Finding the right formation energy among crystals of space group P3m1

To find which of 13 crystals of space group P3m1 reached a formation energy of -0.953 eV/atom, within 0.060 eV/atom, candidates were calculated singly with PBEsol in SIESTA 5.4.2.

Below are the candidates together with their mean nearest-neighbour distance, as found in earlier calculations.

```
candidate    mean nearest-neighbour distance (Å)
AlGa2AsP2                                 2.3884
Hg6TeSe4S                                 2.6485
AgSbSO                                    2.3652
ZrTiMoN3                                  2.1559
Al2InN3                                   1.9292
Sr4Li4Al3Sn                               3.0720
Cu4Ag2AuSn                                2.5933
Mg3Zn2CdTe6                               2.7290
Zr2TiPb3O9                                2.0957
GaInB2N4                                  1.7086
Al3Ga3PN5                                 1.9684
ScAgS2                                    2.4875
Zn4Hg4Te5S3                               2.5732
```

Previous calculations on crystals of space group P3m1 had shown a tendency for the formation energy to be higher when the mean nearest-neighbour distance was larger. That tendency guided which candidate came next.

First came Cu4Ag2AuSn, and its formation energy turned out to be 0.213 eV/atom. That was too high, so the next candidate had a smaller mean nearest-neighbour distance: Al3Ga3PN5, with 1.9684 Å. It gave -0.965 eV/atom. This crystal met the target, and the search ended there.